# Searching crystals that contain yttrium for a wanted formation energy

We search 14 crystals that contain yttrium for a formation energy of −1.142 eV/atom. The tolerance is 0.090 eV/atom. Candidates are calculated one at a time with LDA in CP2K 2026.2. Previous calculations already give one property for each candidate. That property is the mean nearest-neighbour distance. The table shows it.

```
candidate,structure,mean nearest-neighbour distance (Å)
Y2SnPbO6,R-3,2.1284
Y2InN3,P-3m1,2.3713
YScAl2O6,P-3m1,1.8991
YInAg2S4,I-4,2.4778
YSc2AlN4,C2/m,2.1731
Y4Al4SiGe3,Amm2,2.7244
YScN2,C2/m,2.2700
YScN2,P-4m2,2.1313
Y2C3N6,C2/m,1.4180
NaYBi6,P4/mmm,3.3806
YIn7N8,P4/mmm,2.2908
YAlGa2N4,Pm,1.9288
YGa6,Pm-3m,2.5389
Y5InN6,C2/m,2.3643
```

We know something from earlier results. In crystals that contain yttrium, the formation energy is mostly higher when the mean nearest-neighbour distance is larger. The search uses this. Starting with YIn7N8, we obtain −0.289 eV/atom. Too high. The next choice is YAlGa2N4, whose mean nearest-neighbour distance is smaller, at 1.9288 Å. Its result is −1.181 eV/atom. This is the crystal we were looking for. Its result matches the target, −1.142 eV/atom.